The pressure at which the density of NaCl (rock salt) reaches 4.22 g/cm³ within 0.10 g/cm³ is sought. It is determined by PBEsol calculations with the unnamed plane-wave code. Calculations can be carried out only at -2, -1, 0, 3, 7, 15, 30, 50, 75 and 100 GPa.

Starting at 3 GPa, the result is 2.42 g/cm³. It is known that pressure raises the density. With the current value too low, 7 GPa was therefore chosen next, and 2.64 g/cm³ was obtained. A straight line through the last two runs reaches the target at about 35.7 GPa. The nearest available setting is 30 GPa, which gives 3.38 g/cm³.

Linear estimation from the last two runs gives about 56.1 GPa. The run is made at 50 GPa, the closest available, with the result 3.79 g/cm³. The linear estimate based on the last two runs is 71.0 GPa. Taking the nearest available setting, 75 GPa, yields 4.19 g/cm³. The target of 4.22 g/cm³ is thus met within the tolerance, and the search is concluded after five runs.

A complete list of the runs, in chronological order, is given below.

```
pressure (GPa)  density (g/cm³)
3                          2.42
7                          2.64
30                         3.38
50                         3.79
75                         4.19
```